We want to find which of 11 crystals that contain oxygen has a minimum direct gap of 5.285 eV, within 0.100 eV. We calculate the minimum direct gap for one candidate at a time with G0W0@PBEsol in VASP 6.6.1. The crystal structures come from an earlier relaxation with r2SCAN. Each candidate comes with a known mean atomic mass, listed in the table below.

\begin{tabular}{lr}
\hline
candidate & mean atomic mass (u) \\
\hline
CaTiSO2 (P4/mmm) & 30.40 \\
TiO2 (P4\_2/mnm) & 26.62 \\
MgHfIn2O6 (P-3m1) & 52.84 \\
Mg3CdO4 (P-4m2) & 31.17 \\
LiNbO3 (R3c) & 29.57 \\
ScAlO3 (P4/mbm) & 23.99 \\
ScAl2BiO6 (P4/mmm) & 40.39 \\
BaTiO3 (cubic perovskite) & 46.64 \\
SiGeO4 (Cmmm) & 27.45 \\
K2TaNbO6 (Fm-3m) & 44.80 \\
CO2 (P6\_222) & 14.67 \\
\hline
\end{tabular}

The choice follows a trend from earlier results. In crystals that contain oxygen, the minimum direct gap is mostly smaller when the mean atomic mass is higher.

The first candidate is SiGeO4, and its minimum direct gap is 5.727 eV. With the result above the target, we turn to a higher mean atomic mass. The candidate LiNbO3 has a mean atomic mass of 29.57 u and gives 5.255 eV. This matches 5.285 eV within the tolerance, so the search ends here after two runs.